The pressure at which the density of TaMoN2 (P-6m2) reaches 12.23 g/cm³, within 0.01 g/cm³, is sought. It is determined by calculations with PBE in Quantum ESPRESSO 7.5. Runs are limited to the following settings: 0, 2, 4 and 6 GPa.

The first run, at 0 GPa, gives 12.09 g/cm³.
So far the value is too low. It is known that pressure raises the density, and the search is therefore moved to 4 GPa, where 12.23 g/cm³ results.
The tolerance is met, and no further runs are needed. In all, two runs were made.